This search asks which of 9 crystals that contain lanthanum reaches a formation energy of -2.7494 eV/atom, with a tolerance of 0.1000 eV/atom. The calculations use PBE in Quantum ESPRESSO and treat the candidates one by one. For each candidate we also know the mean nearest-neighbour distance from previous calculations. These values are collected in the following table.

| candidate | structure | mean nearest-neighbour distance (Å) |
|---|---|---|
| Ba2LaRuO6 | R-3 | 2.181 |
| LaAl2Pb2 | P-3m1 | 2.970 |
| RbLaBi | I4/mmm | 3.596 |
| LaLuAl2O6 | R32 | 1.988 |
| La2AlBiO6 | P4/mmm | 2.139 |
| Ba2LaTi3O8 | P4/mmm | 2.149 |
| LaB6 | Pm-3m | 1.858 |
| LaH3 | Fm-3m | 2.412 |
| La2ZnO4 | Cmce | 2.184 |

Earlier work on crystals that contain lanthanum shows a trend that helps here, since a larger mean nearest-neighbour distance tends to come with a higher formation energy. Following this trend, we can pick the next candidate more sensibly. We begin with LaLuAl2O6, whose formation energy comes out as -3.2561 eV/atom. Since the result is too low, the next candidate should have a larger mean nearest-neighbour distance. La2ZnO4, at 2.184 Å, gives -2.7491 eV/atom. With this result we have found the crystal we were after, and no further calculations are needed. In total, the search for -2.7494 eV/atom took two runs.